**In search of the right thickness of a film with (100) faces: the mean nearest-neighbour distance of ZrHf4C5 (C2/m)**

The aim here is to find the thickness of a film with (100) faces at which ZrHf4C5 (C2/m) attains a mean nearest-neighbour distance of 2.1849 Å, to within 0.0050 Å. The answer comes from calculations with PBEsol, run in the unnamed plane-wave code. Calculations are available only at the following settings: 4.7, 9.4, 14.1 and 18.9 Å.

A first calculation at 14.1 Å yields 2.2175 Å. The value exceeds the target. Since one point alone gives no direction, a further run follows at 4.7 Å, yielding 2.1420 Å. With the target enclosed by the runs at 4.7 Å and 14.1 Å, the search continues at 9.4 Å and obtains 2.1861 Å. The value is acceptably close to 2.1849 Å, and no further runs are required.